At which biaxial strain in the (001) plane does the mean nearest-neighbour distance of NbWAsP3 (Cm) come to 2.4389 Å, within 0.0020 Å? This is found out here by a series of calculations with PBEsol, carried out in GPAW. Runs are restricted to a fixed set of settings, namely -1.2, 0, +1.2 and +2.4 %.

The search is started at +2.4 %, where 2.4689 Å is obtained. So far the result is too high. It is known that stretching a crystal usually moves its atoms apart. Accordingly, +1.2 % is tried next, and 2.4549 Å is obtained.

By a linear estimate through the last two points, about -0.2 % would be needed. The run is therefore made at 0 %, the nearest available setting, and gives 2.4402 Å. The result is close enough to the target, 2.4389 Å, and no further runs are needed. In total, three runs were made.